**Matching a target band gap within a set of films that contain indium**

Using PBE in Quantum ESPRESSO, we work through 11 films that contain indium, one at a time, in search of a band gap of 0.336 eV within 0.060 eV. The following table shows the mean nearest-neighbour distance of each candidate, taken from earlier calculations.

```
candidate	crystal structure	film	mean nearest-neighbour distance (Å)
GaInAsP(11-20)	P3m1	4.1 Å	2.40
InAs(10-10)	wurtzite	15.1 Å	2.65
AlInP2(11-20)	–	8 Å, P at the surface	2.40
InN(001)	rock salt	4.7 Å	2.32
Al5In2N7(11-20)	–	11 Å, In at the surface	1.93
In3Pd2(10-10)	P-3m1	8.0 Å	2.73
Ga4In2AsP4N(100)	–	8 Å, N at the surface	2.28
InTe(001)	rock salt	18.9 Å	3.10
In4Sn(010)	C2/m	7.1 Å	3.23
KIn4(100)	I4/mmm	7.4 Å	3.17
Sc2InN3(001)	Immm	19.4 Å	2.20
```

For films that contain indium, earlier results link a larger mean nearest-neighbour distance to a mostly smaller band gap, and the search relies on this link.

The search starts at In3Pd2(10-10), whose band gap is 0.000 eV. We continue with GaInAsP(11-20), whose mean nearest-neighbour distance is smaller at 2.40 Å, because the last result is too low. This yields 1.895 eV. The last two results, joined by a straight line, point to a mean nearest-neighbour distance of about 2.67 Å. Among the candidates left, InAs(10-10) with 2.65 Å is nearest, and its result is 0.339 eV. This crystal is the one the search looks for, so it ends here.